Candidates from crystals of space group F-43m that contain silicon for a required formation energy

The task is to pick out, from 10 crystals of space group F-43m that contain silicon, a crystal whose formation energy is -0.3458 eV/atom within 0.0700 eV/atom. Candidates are run one after another with PBEsol in VASP 6.6.1.

The candidates and their mean nearest-neighbour distances, known from earlier runs:

\begin{tabular}{lr}
\hline
candidate & mean nearest-neighbour distance (Å) \\
\hline
Ag2HgSi & 2.851 \\
MnCoRuSi & 2.478 \\
BeFeNiSi & 2.316 \\
Si5CN8 & 1.724 \\
Si7GeC8 & 1.891 \\
WSiO4 & 1.667 \\
ZrSi5N8 & 1.860 \\
Mg4SiPbO8 & 1.895 \\
Si4GePbN8 & 1.904 \\
SnSiO4 & 1.664 \\
\hline
\end{tabular}

Within crystals of space group F-43m that contain silicon, earlier results suggest that a larger mean nearest-neighbour distance mostly means a higher formation energy. Candidates picked with that in mind.

Began with Si5CN8 and got -0.7338 eV/atom.

Result below target. Next candidate Si4GePbN8, whose mean nearest-neighbour distance of 1.904 Å is larger. It gives -0.6145 eV/atom.

Linear estimate from the last two results: target near a mean nearest-neighbour distance of 2.309 Å. Closest remaining candidate is BeFeNiSi (2.316 Å). Result: -0.5615 eV/atom.

Going to a larger mean nearest-neighbour distance because the value is too low: MnCoRuSi, mean nearest-neighbour distance 2.478 Å, result -0.4231 eV/atom.

That is below the target. Moved to a larger mean nearest-neighbour distance with Ag2HgSi, at 2.851 Å. Result: 0.2883 eV/atom.

No crystal found. From what has been calculated, and from the rule the search followed, a suitable crystal ought to have a mean nearest-neighbour distance somewhere between 2.478 Å and 2.851 Å. None of the candidates not yet tried sits in that interval. The nearest value obtained was that of MnCoRuSi, -0.4231 eV/atom.